### Finding the biaxial strain in the (0001) plane that gives TiSiC2 (P3m1) a wanted minimum direct gap

Calculations with LDA in GPAW are used to determine the biaxial strain in the (0001) plane at which the minimum direct gap of TiSiC2 (P3m1) comes to 0.965 eV, within a tolerance of 0.003 eV. Runs can be made at -2, -1, 0, +1 and +2 %, but not at values in between or beyond these.

The first run, at 0 %, gives 1.000 eV. Because the value exceeds the target and one point alone does not reveal the trend, we add a run at −1 %, which yields 0.975 eV. The direction was correct but the step not large enough, so we continue to −2 %, which gives 0.967 eV. That is within the tolerance around the target of 0.965 eV, which brings the search to an end.